The pressure at which Ta2Si (I4/mcm) reaches a given density

At what pressure does the density of Ta2Si (I4/mcm) come to 13.721 g/cm³, within 0.040 g/cm³? This is answered by calculations with r2SCAN, carried out in the unnamed code. Within this data set, results can only be looked up at 0, 4, 8, 12 and 16 GPa.

At 0 GPa, the first calculation gives 13.484 g/cm³.

At this point the value is too low. The search continues on the side given by the fact that pressure raises the density, which leads to 4 GPa and a result of 13.713 g/cm³.

That lies close enough to the target of 13.721 g/cm³, so no further runs are needed.